Thickness of a film with (0001) faces needed for a chosen electron affinity in Al2O3 (R-3c)

The electron affinity of Al2O3 (R-3c) should come to 2.09 eV, within 0.03 eV. I search over the thickness of a film with (0001) faces, with PBE in SIESTA. I relaxed all crystal structures with PBEsol before these calculations. The available settings are 4.3, 8.7, 13 and 17.4 Å, and nothing in between.

First run, at 8.7 Å: 1.64 eV.
Below the target. To find the direction, I add a run at 17.4 Å. It gives 1.50 eV.
The last step moved away from the target. So I try 4.3 Å, on the other side. Result: 2.09 eV.
That meets the target of 2.09 eV, and I end the search.